Density of NbP (I4_1md) as a function of biaxial strain in the (100) plane

The aim here is to find the biaxial strain in the (100) plane at which NbP (I4_1md) has a density of 6.678 g/cm³, within 0.009 g/cm³. The density was calculated with PBEsol in Quantum ESPRESSO 7.5. The setting can take only the values -2.4, -1.6, -0.8 and 0 %, and no other values were available for the calculations.

We started at 0 %, which gives 6.617 g/cm³.

Our value is too low. We know that stretching a crystal usually lowers its density, so the next setting to try is -1.6 %, and it yields 6.737 g/cm³.

A straight line through the last two runs reaches the target at about -0.81 %. The nearest available setting is -0.8 %, which gives 6.678 g/cm³.

This is within the tolerance of the target, and the search ends here.

The table below lists all runs described above, in the order in which they were carried out.

| strain (%) | density (g/cm³) |
|---|---|
| 0 | 6.617 |
| -1.6 | 6.737 |
| -0.8 | 6.678 |